### Selection among crystals of three elements by effective electron mass

The aim is to identify which of 13 crystals of three elements has an effective electron mass of 0.280 mₑ, within 0.030 mₑ. The effective electron mass is calculated for one candidate at a time, using LDA in VASP 6.6.1. The table below lists the previously calculated band gap for each of the candidates.

```
candidate  structure  band gap (eV)
ScGa5N6         P3m1           2.23
LaScO3          P3m1           3.52
In4SeS3           Pm           0.51
Al3GaS6           R3           1.81
Mg2PbO4       spinel           0.68
ScBN2         Pna2_1           1.74
TeSeO6           R-3           1.11
Al6Sb5As        P3m1           0.40
Ga7InP8         P3m1           0.84
KGe3P3        Pmc2_1           0.93
PtSnS4          P2/m           0.55
LaAlO3          R-3c           3.90
Al3Ga2P5         R3m           1.32
```

For crystals of three elements, previous results indicate that the effective electron mass is mostly larger where the band gap is larger. The next candidate is chosen on this basis. Starting with PtSnS4, the result obtained is 0.450 mₑ. The target has been exceeded, which calls for a smaller band gap. The next candidate is Al6Sb5As, with 0.40 eV, and the result is 0.119 mₑ. Since the result falls short of the target, the next candidate should have a larger band gap. In4SeS3, at 0.51 eV, is selected and yields 0.197 mₑ. The search ends without a match. Based on the results so far and the rule that guided the search, the wanted crystal should have a band gap between 0.51 eV and 0.55 eV, but none of the remaining candidates falls in that interval. After three runs, the closest result was that of In4SeS3, at 0.197 mₑ.